Finding the biaxial strain in the (001) plane at which HfTiW2Si4 (Pm) reaches a target volume per atom

The aim is to find the biaxial strain in the (001) plane at which HfTiW2Si4 (Pm) has a volume per atom of 15.071 Å³, within 0.009 Å³. Each run is a SevenNet-0 calculation in SevenNet. The available settings are -1, -0.5, 0, +0.5 and +1 %, and runs at any other setting are not possible.

The first run, at 0 %, gives 15.054 Å³.

The current value is too low. Since stretching a crystal usually gives it more volume, the next run uses +1 %, which gives 15.145 Å³.

Since the results at 0 % and +1 % bracket the target, a run at +0.5 %, between them, comes next. It yields 15.098 Å³.

The search ends without a match. Interpolating linearly between 0 % and +0.5 % puts 15.071 Å³ near +0.19 %, but no available setting lies there. 0 % comes closest, at 15.054 Å³.